# Crystals that contain scandium: screening for a target minimum direct gap

Target for this search: a minimum direct gap of 3.418 eV, within 0.100 eV, among 12 crystals that contain scandium. The candidates are calculated one by one with PBE in Quantum ESPRESSO 7.5.

The formation energy of each candidate is known from earlier calculations and is listed below.

\begin{tabular}{lr}
\hline
candidate & formation energy (eV/atom) \\
\hline
Sc4GeO8 (C2/m) & -3.00 \\
BaSc2SnO6 (R3) & -2.76 \\
ScIn3Cu4O8 (C2/m) & -1.43 \\
Y3Sc2InN6 (P3m1) & -1.41 \\
ScPb2SbO6 (Fm-3m) & -1.81 \\
ScSbTeS2 (Imm2) & -0.70 \\
YSc2In2N5 (R-3m) & -0.95 \\
ScAlGa2O6 (P-6m2) & -2.36 \\
Sc3AlO6 (Cm) & -3.29 \\
Sc2AlIn3N6 (Cm) & -0.59 \\
YScInN3 (P3m1) & -1.08 \\
ScCuTe2 (P3m1) & -0.74 \\
\hline
\end{tabular}

The choice is guided by a trend seen in earlier results for crystals that contain scandium: where the formation energy is higher, the minimum direct gap is mostly smaller.

First, ScAlGa2O6 was calculated, giving 2.434 eV.

The result falls short of the target. The next candidate is therefore Sc4GeO8, whose formation energy is lower at -3.00 eV/atom. Its result was 3.473 eV.

The result matches the target of 3.418 eV, so this is the crystal that was looked for. The search took two runs.